Searching crystals that contain mercury for a given longitudinal speed of sound

Here is the search for a longitudinal speed of sound of 3.901 km/s, within 0.050 km/s, among 13 crystals that contain mercury. Each candidate was calculated in turn with SevenNet-l3i5 in SevenNet. I have listed the mean nearest-neighbour distance for every candidate below, as known from earlier calculations.

| candidate | structure | mean nearest-neighbour distance (Å) |
|---|---|---|
| Zn2CdHg3Te6 | P3m1 | 2.786 |
| CdHg4Te5 | I-4m2 | 2.880 |
| ZnCdHg4Te3Se3 | Cm | 2.707 |
| HgGeO3 | R32 | 2.016 |
| ZnHgTeSe | Pmm2 | 2.618 |
| HgGeSnO | R3m | 2.279 |
| Cu2HgSiTeSeS2 | Cm | 2.332 |
| CdHg4Te4Se | I-4 | 2.809 |
| Mg2Hg3O5 | Imm2 | 2.083 |
| ZnHg4Te4Se | I-4 | 2.713 |
| Cs2HgPBr6 | P4/mmm | 2.933 |
| ZnHgO2 | P3m1 | 2.063 |
| Hg4TeSe3 | P3m1 | 2.736 |

For crystals that contain mercury, previous results suggest that the mean nearest-neighbour distance and the longitudinal speed of sound mostly move in opposite directions. Candidates with a larger mean nearest-neighbour distance should therefore have a lower longitudinal speed of sound, and I chose on that basis.

First up was CdHg4Te5, with a result of 2.664 km/s. That is too low, so the next candidate needed a smaller mean nearest-neighbour distance: HgGeSnO, with 2.279 Å. It gave 2.905 km/s. With the result too low, HgGeO3 came next because of its smaller mean nearest-neighbour distance (2.016 Å). It gave 4.460 km/s. The last two results, joined by a straight line, point to a mean nearest-neighbour distance of about 2.111 Å. Among those left, Mg2Hg3O5 is closest with 2.083 Å. Its result was 3.927 km/s. That puts it within the tolerance, so I stopped the search with this crystal.